The maximum zone-centre phonon frequency without LO shift of Ga3InTeSe3 (P3m1) depends on the biaxial strain in the (0001) plane. Runs with PBE+D3(BJ) in the unnamed plane-wave code are used to find where it comes to 293 cm⁻¹, within 1 cm⁻¹. Runs can only be done at -1.5, -0.75, 0, +0.75 and +1.5 %. Nothing in between is available.

Starting at 0 %, the calculation returns 290 cm⁻¹. The first value lies below the target. Which way to move is not yet known, so a second run follows at -1.5 %, with 296 cm⁻¹.

Joining the last two results by a straight line gives about -0.75 % for the target. At -0.75 %, the nearest setting, the result is 293 cm⁻¹. This meets the tolerance, which ends the search after three runs.